## Target lattice parameter c for Ga2O3 (R-3c): search over share of Ga replaced by Al

For Ga2O3 (R-3c), the share of Ga replaced by Al is varied until the lattice parameter c comes to 13.13 Å within 0.02 Å. Runs use MACE with MACE-MPA-0+D3(BJ). Calculations can be run at 0, 25, 50, 75 and 100 % and at no other settings.

Starting at 100 %, the result is 13.03 Å.
Result of the first run, at the edge of the range: too low. The search therefore moves to the only side left and runs 50 %, obtaining 13.21 Å.
The last two runs give a linear estimate of about 72 %, so the next run is at 75 %, the nearest available setting. It gives 13.13 Å.
With this result inside the tolerance, the search for 13.13 Å is complete.